At what pressure does the volume per atom of TiCu2PbO4 (I-4m2) come to 12.47 Å³, within 0.09 Å³? This is settled by calculations with PBEsol in VASP. Runs could be performed at 0, 5, 10 and 20 GPa and at no other settings.

The first run, at 0 GPa, gives 12.64 Å³. It is known that pressure lowers the volume per atom. As the current value is too high, the next run uses 10 GPa and gives 11.82 Å³. The target lies between the results at 0 GPa and 10 GPa, so the next run is at 5 GPa, between them. It gives 12.19 Å³. The search ends without a match. The settings 0 GPa and 5 GPa are neighbours whose results bracket the target of 12.47 Å³, though both miss the tolerance. The closest result is that of 0 GPa, at 12.64 Å³, and a linear estimate puts the target at about 1.9 GPa.